# Finding the biaxial strain in the (001) plane that gives YScGa2O6 (P2_1/c) a target band gap

Here we search for the biaxial strain in the (001) plane that brings the band gap of YScGa2O6 (P2_1/c) to 2.515 eV within 0.010 eV, using PBEsol in Quantum ESPRESSO. The available settings are -3, -2, -1 and 0 %, and no others can be used for a run.

The first run, at 0 %, gives 2.297 eV. The first run used a setting at one end of the range, and its value came out too low. That leaves only settings on one side, so the next run uses -1 %, which gives 2.381 eV. A straight line through the last two runs reaches the target at about -2.6 %. The nearest setting available is -3 %, and it gives 2.508 eV. Since this lies within the tolerance, we stop here.

The table below lists every run described above, in the order in which it was made.

```
strain (%)  band gap (eV)
0                   2.297
-1                  2.381
-3                  2.508
```